**Screening films with (11-20) faces for one particular electron affinity**

Which of 13 films with (11-20) faces has an electron affinity of 1.596 eV, within 0.100 eV? The electron affinity is calculated with HSE06@PBE in GPAW, one candidate at a time. The geometries used here were relaxed in advance with PBEsol. Previous work has computed the band gap for each candidate. The table collects these values.

| candidate | crystal structure | film | band gap (eV) |
|---|---|---|---|
| Mg2AsI(11-20) | R3m | 8.8 Å | 2.10 |
| HfSiC2(11-20) | R3m | 8.2 Å | 1.47 |
| YAlO3(11-20) | P3m1 | 5.0 Å | 5.05 |
| La2O3(11-20) | P-3m1 | 3.9 Å | 4.06 |
| LaLuY2O6(11-20) | P3m1 | 3.7 Å | 4.34 |
| ZrSiC2(11-20) | P6_3mc | 8.4 Å | 0.83 |
| Cd2TeSe(11-20) | P3m1 | 4.4 Å | 2.93 |
| MgSe(11-20) | wurtzite | 10.5 Å | 3.74 |
| NaLiCl2(11-20) | R-3m | 5.6 Å | 5.61 |
| NaTlF2(11-20) | R-3m | 3.5 Å | 5.26 |
| AlGaAsP(11-20) | – | 8 Å, P at the surface | 1.80 |
| Zn2HgTe3(11-20) | P3m1 | 6.6 Å | 2.12 |
| AlGa2P3(11-20) | P3m1 | 7.7 Å | 1.93 |

Among films with (11-20) faces, a larger band gap usually goes with a smaller electron affinity. The search uses this as a guide.

We start with YAlO3(11-20). The calculation gives 2.292 eV. That is too high, so the next candidate should have a larger band gap. The choice is NaLiCl2(11-20), whose band gap is 5.61 eV. It gives 1.576 eV. That makes this crystal the answer. It took two runs to find it.